# LaAlO3 (cubic perovskite): finding the biaxial strain in the (111) plane that gives the wanted band gap

For LaAlO3 (cubic perovskite), which biaxial strain in the (111) plane gives a band gap of 4.673 eV? A result within 0.020 eV counts. We find out with G0W0@PBE in VASP. The geometry of each crystal was relaxed earlier, using PBE. Only a fixed set of settings can be run: 0, +1.5, +3 and +4.5 %.

The first run, at +1.5 %, gives 4.594 eV.

That is too low. One run does not tell us which way to go, so we try a second setting, 0 %. It gives 4.683 eV. This is close enough to the target of 4.673 eV, and we stop after two runs.